For InAs (wurtzite), the thickness of a film with (10-10) faces is sought at which the band gap equals 0.23 eV to within 0.05 eV. The runs use LDA in VASP. All structures used here had first been relaxed with PBE. Calculations can be done at 3.8, 7.5, 11.3 and 15.1 Å and at no other setting.

The first run, at 11.3 Å, gives 0.44 eV. The value is too high. Since a single run does not show the direction, a second one follows at 3.8 Å and gives 1.23 eV. The last step went the wrong way, so the next run is at 15.1 Å, on the other side. It gives 0.25 eV. With this value the target of 0.23 eV is met, and no further run is needed.